### Searching films with (11-20) faces for a wanted electron affinity

The target was an electron affinity of 4.52 eV, within 0.06 eV. The candidates were 12 films with (11-20) faces. I calculated one at a time, with LDA in Quantum ESPRESSO 7.5. Here is the band gap of each candidate from earlier calculations.

```
candidate            crystal structure                    film  band gap (eV)
Sc2Ga5In3N10(11-20)                  –  8 Å, Sc at the surface           1.46
GeSn2C(11-20)                      R3m                   3.9 Å           0.48
Zn2CdSe3(11-20)                   P3m1                   8.1 Å           1.61
In2SbAs(11-20)                     R3m                   8.8 Å           0.70
Cd3Te2Se(11-20)                   P3m1                   4.5 Å           1.85
GaInSb2(11-20)                     R3m                   8.9 Å           0.60
Al5SbAs3P(11-20)                   R3m                   4.0 Å           1.77
ScZnAlO4(11-20)                    R3m                   8.0 Å           3.14
Ga3SbAsP(11-20)                   P3m1                   4.0 Å           1.41
GaAl3As4(11-20)                    R3m                   4.0 Å           1.73
InAlN2(11-20)                     P3m1                   6.6 Å           1.16
Hg2TeSe(11-20)                    P3m1                   8.8 Å           0.71
```

I chose by band gap. In earlier results for films with (11-20) faces, crystals with a larger band gap mostly have a smaller electron affinity. First up was Zn2CdSe3(11-20). The result was 4.24 eV. That falls short. A crystal with a smaller band gap should help, so I ran InAlN2(11-20), whose band gap is 1.16 eV. It gave 4.54 eV. This one fits, so I stopped here.